**The ionisation energy of films that contain lead and the search for a target value**

To find the crystal among 14 films that contain lead whose ionisation energy is 4.412 eV, within 0.100 eV, the candidates were calculated one by one with Quantum ESPRESSO at the PBEsol level.

Earlier calculations provide the mean nearest-neighbour distance of all the candidates, and these values are collected in the following table.

| candidate | crystal structure | film | mean nearest-neighbour distance (Å) |
|---|---|---|---|
| Sn3PbO8(010) | Cmmm | 6.8 Å | 2.0328 |
| CdPbSe2(10-10) | P6_3mc | 7.3 Å | 2.6784 |
| PbO2(110) | rutile | 10.6 Å | 2.1345 |
| Pb4TeSe3(100) | C2/m | 7.1 Å | 2.8593 |
| Pb4SeS3(11-20) | R-3m | 4.2 Å | 2.7086 |
| CdPbSeS(11-20) | R3m | 6.1 Å | 2.5999 |
| SnPbTe2(110) | P4/mmm | 9.6 Å | 3.0841 |
| CdPbS2(11-20) | R-3m | 6.0 Å | 2.5911 |
| PbS(001) | rock salt | 8.8 Å | 2.8564 |
| CdPb3Te4(100) | C2/m | 14.6 Å | 2.9798 |
| MgPbSeS(11-20) | R3m | 6.0 Å | 2.5802 |
| PbSO3(010) | P2_1/m | 8.0 Å | 1.7362 |
| Pb5SeS4(010) | Immm | 8.9 Å | 2.8753 |
| PbF2(001) | – | 8 Å, Pb at the surface | 2.3497 |

Earlier results for films that contain lead show that those with a larger mean nearest-neighbour distance mostly have a lower ionisation energy, and this trend was used to guide the choice of candidates. The first candidate is MgPbSeS(11-20), whose ionisation energy comes out as 4.545 eV. The result is too high, which points to a larger mean nearest-neighbour distance. The next candidate is therefore CdPbSeS(11-20), with a mean nearest-neighbour distance of 2.5999 Å, and it gives 5.189 eV. The value for CdPbSeS(11-20) moved away from the target instead of toward it, so the mean nearest-neighbour distance is not the whole story, and further candidates were tried. Since the result is too high, I chose a crystal with a larger mean nearest-neighbour distance next, namely Pb4TeSe3(100) (2.8593 Å), and it gives 5.159 eV. As this is too high, a crystal with a larger mean nearest-neighbour distance was needed, so SnPbTe2(110) (mean nearest-neighbour distance of 3.0841 Å) came next and gave 4.105 eV. A straight line through the last two results puts the target at a mean nearest-neighbour distance of about 3.0186 Å. Of the remaining candidates, CdPb3Te4(100) comes closest with 2.9798 Å, and it gives 4.179 eV. This is too low, so the next candidate should have a smaller mean nearest-neighbour distance: Pb5SeS4(010), with a mean nearest-neighbour distance of 2.8753 Å, which gives 4.434 eV. This value is sufficiently close to the target, so this crystal is the one the search was aiming for.